# Choosing the pressure for a set lattice parameter a in MnNi (Amm2)

The task is to find the pressure at which MnNi (Amm2) has a lattice parameter a of 3.9351 Å, within 0.0040 Å. The calculations use PBEsol in GPAW 26.7.0. The available settings are limited to 0, 5, 10 and 15 GPa.

The first run, at 10 GPa, gives 3.9560 Å. So far the value is too high. It is known that pressure usually shortens the lattice parameters. This points to 15 GPa as the next setting. The result is 3.9336 Å. The result is close enough to the target. No further runs are needed. For exactly 3.9351 Å, interpolation between the runs gives about 14.67 GPa.